One at a time, 9 crystals that contain zirconium are calculated with PET-OMat-S in UPET until one shows a mean nearest-neighbour distance of 2.262 Å, within 0.020 Å. Listed below is the mean atomic mass of every candidate, which is known in advance.

| candidate | structure | mean atomic mass (u) |
|---|---|---|
| Zr3WN4 | Pm-3m | 64.2 |
| ZrCoBi | half-Heusler | 119.7 |
| MgZrInNi2 | Cmmm | 69.5 |
| ScZrN2 | P4/mmm | 41.0 |
| CaZrSi2Sn2 | Imm2 | 70.8 |
| ZrHfAlAsTe2 | P-4m2 | 104.5 |
| ZrCo6NiGe5 | P-6m2 | 66.7 |
| ZrTiTa2Co8 | P3m1 | 81.0 |
| ZrSnTe4 | Cmmm | 120.1 |

The choice is guided by earlier results for crystals that contain zirconium: in these, a higher mean atomic mass mostly comes with a larger mean nearest-neighbour distance.

Calculated first, ZrHfAlAsTe2 gives 2.868 Å.

Since the result is too high, the next candidate has a lower mean atomic mass. This is ScZrN2, at 41.0 u, and it gives 2.272 Å.

Since this is within the tolerance of the target value, this crystal is the one that was looked for, found after two runs.